The question addressed is which of 14 crystals that contain molybdenum has a formation energy of -0.770 eV/atom, within 0.040 eV/atom. The formation energy is calculated one candidate at a time with rev-vdW-DF2 in Quantum ESPRESSO 7.5.

For each candidate, the volume per atom has been determined in earlier calculations. These values are collected in the table below.

| candidate | structure | volume per atom (Å³) |
|---|---|---|
| HfWMo2S8 | P-6m2 | 18.80 |
| MoSn3Te4Se4 | P3m1 | 26.79 |
| Mo4Te5SeS2 | Cm | 23.04 |
| MoSe2 | CdI2 type | 20.40 |
| WMo3Te2S6 | Imm2 | 20.11 |
| MoTe2 | CdI2 type | 25.70 |
| W2Mo2Te7Se | Pm | 25.51 |
| Mo4Te3SeS4 | P3m1 | 20.91 |
| Mo2Te2SeS | P-6m2 | 22.19 |
| Mo4SeS | P-3m1 | 16.17 |
| Mo3Te2Se4 | P-3m1 | 22.03 |
| WMoSe2S2 | Pm | 19.20 |
| MoSnS4 | P2/m | 20.69 |
| Mo2SeS3 | P3m1 | 18.54 |

Earlier results for crystals that contain molybdenum show that those with a larger volume per atom mostly have a higher formation energy. This trend is used to guide the choice of candidates. A first calculation was made for Mo4Te5SeS2, giving -0.443 eV/atom. That is too high, so the next candidate should have a smaller volume per atom: WMo3Te2S6, with a volume per atom of 20.11 Å³. It gives -0.789 eV/atom. This is the crystal that was looked for, and no further candidates are examined. In total, two runs were required.